### Finding the right density among crystals that contain oxygen

We have 9 crystals that contain oxygen to choose from. We want one with a density of 5.496 g/cm³, give or take 0.200 g/cm³. Each candidate is calculated in turn with r2SCAN+rVV10 in VASP. Each candidate comes with a known mean atomic mass, listed here:

| candidate | structure | mean atomic mass (u) |
|---|---|---|
| AlBiO3 | cubic perovskite | 56.8 |
| CO | rock salt | 14.0 |
| PdN2O6 | P2_1/c | 25.6 |
| TiBiO3 | R3m | 61.0 |
| BaSrTi2O6 | Fm-3m | 41.7 |
| SrSnBr2O2 | P4mm | 66.4 |
| YAgO3 | P6_3cm | 49.0 |
| CdO | P4/nmm | 64.2 |
| BaSrIrO4 | I4mm | 68.7 |

Among crystals that contain oxygen, a higher mean atomic mass mostly goes with a higher density, according to earlier results. That helps us pick the next candidate.

1. First candidate: CdO. Its density is 8.034 g/cm³.
2. Too high. The next candidate should have a lower mean atomic mass. We choose BaSrTi2O6, whose mean atomic mass is 41.7 u, and get 5.625 g/cm³.

This is the crystal we were looking for.